Screening basal-plane thermal expansion coefficients at 300 K of crystals that contain silicon

This entry looks for a basal-plane thermal expansion coefficient at 300 K of 10.7 ×10⁻⁶/K, to within 0.2 ×10⁻⁶/K, among 9 crystals that contain silicon, calculating one candidate at a time with PBEsol in VASP 6.6.1.

Formation energies for each candidate, from earlier calculations:

```
candidate        formation energy (eV/atom)
SiO2 (rutile)                        −2.822
Si3Sn (R3m)                           0.130
Si7Ge (P3m1)                          0.015
CaAlSiH (P3m1)                       −0.426
WMoSi4 (P4/mmm)                      −0.527
ZrSiO (P4/nmm)                       −1.915
ZrSiS (P4/nmm)                       −1.343
SiSn (P-6m2)                          0.132
SiGe (R-3m)                           0.014
```

Previous data on crystals that contain silicon link a higher formation energy to a smaller basal-plane thermal expansion coefficient at 300 K in most cases, and that steers which candidate comes next. CaAlSiH is calculated first and gives 7.4 ×10⁻⁶/K. With the value too low, ZrSiO comes next for its lower formation energy of −1.915 eV/atom, and it gives 10.6 ×10⁻⁶/K. The search ends with ZrSiO, which gives 10.6 ×10⁻⁶/K, close enough to 10.7 ×10⁻⁶/K.